The pressure at which HgSiSb2 (R3m) has a lattice parameter a of 4.41 Å (tolerance 0.01 Å) is determined from a series of PBE calculations with VASP. Calculations are available only at 0, 1.5, 3 and 4.5 GPa.

Run 1: 0 GPa, result 4.51 Å. It is known that pressure usually shortens the lattice parameters. As the value so far is too high, the search continued with 3 GPa. The result was 4.41 Å. This satisfies the tolerance for the target value 4.41 Å, and the search ends after two runs.